**Which of the crystals of space group Pm-3m has the wanted effective electron mass**

The question is which of 9 crystals of space group Pm-3m has an effective electron mass of 0.27 mₑ, within 0.01 mₑ. The effective electron mass is calculated for one candidate at a time with LDA in FLEUR. These calculations start from structures relaxed earlier with PBEsol. The following table shows the band gap of the candidates, as obtained in earlier calculations.

```
candidate,band gap (eV)
Ca3AsN,0.607
Ca3SbN,0.323
Rb3LiI4,3.107
K4Cl3F,4.731
CsK3H4,2.171
Ca3PN,0.668
Mg3PH3,2.068
Ca3BiN,0.303
K4ClF3,5.257
```

The choice is guided by earlier results for crystals of space group Pm-3m. In these, crystals with a larger band gap mostly also have a larger effective electron mass. The calculation for Ca3AsN, the first candidate, gives 0.23 mₑ. Too low, so I pick Ca3PN, whose band gap is larger at 0.668 eV. Its result is 0.26 mₑ. With this, the crystal that meets the target of 0.27 mₑ is found, and the search ends.